Matching a required ionisation energy among films with (100) faces

Which of 8 films with (100) faces has an ionisation energy of 8.4 eV, within 0.1 eV? The ionisation energy is calculated with PBEsol in VASP, one candidate at a time. Each candidate's mean nearest-neighbour distance, as found in earlier calculations, appears in the table below.

| candidate | crystal structure | film | mean nearest-neighbour distance (Å) |
|---|---|---|---|
| HfTiO4(100) | C2/m | 10.1 Å | 1.94 |
| Mg3Zn2HgO6(100) | C2 | 9.8 Å | 1.95 |
| Hg3Te2Se(100) | I-4m2 | 4.5 Å | 2.67 |
| Te5Se(100) | C2 | 17.6 Å | 2.76 |
| GeO2(100) | rutile | 8.9 Å | 1.85 |
| Al2Ga2SbP2Cl3(100) | – | 10 Å, Sb at the surface | 2.37 |
| HfO2(100) | rutile | 7.2 Å | 2.00 |
| KMnCuS2(100) | I-4m2 | 3.9 Å | 2.42 |

Among films with (100) faces, a larger mean nearest-neighbour distance has mostly gone with a lower ionisation energy in earlier results, and the search uses this as a guide.

The calculation for Te5Se(100) comes first and yields 5.0 eV.

Since the value lies below the target, HfO2(100) is chosen next for its smaller mean nearest-neighbour distance of 2.00 Å. It yields 7.6 eV.

The result is too low. A crystal with a smaller mean nearest-neighbour distance follows, GeO2(100) at 1.85 Å, and gives 8.4 eV.

This is the crystal that was looked for, and the search stops here.